The question addressed is which strain along [0001] under uniaxial stress brings the band gap of AlInCu2O4 (R-3m) to 0.452 eV, within 0.010 eV. Answers are obtained from PBEsol calculations carried out in VASP. Within this study, a crystal can be evaluated at 0, +1, +2 and +3 % only.

A first calculation is made at 0 % and returns 0.676 eV.

The first run lay at the limit of the available settings, and its value is too high. Of the settings left, +2 % is taken next. The result is 0.527 eV.

A linear estimate from the two latest runs gives approximately +3.0 %. The nearest available setting is +3 %, where the result is 0.455 eV.

This is within the tolerance around the target, and no further runs are needed. The search required three runs in total.